We searched for the biaxial strain in the (001) plane that brings the density of TiSiGe (Fdd2) to 5.776 g/cm³ within 0.020 g/cm³, using PBEsol in GPAW 26.7.0. No setting other than -1.6, -0.8, 0, +0.8 and +1.6 % can be run.

A first calculation at +0.8 % yields 5.528 g/cm³. Because stretching a crystal usually lowers its density, a result that is too low points to 0 %. That run gives 5.607 g/cm³. From a straight line through the last two runs, the estimate is -1.71 %. The run at -1.6 %, nearest to it, gives 5.769 g/cm³. The target, 5.776 g/cm³, is met within tolerance, and the search ends.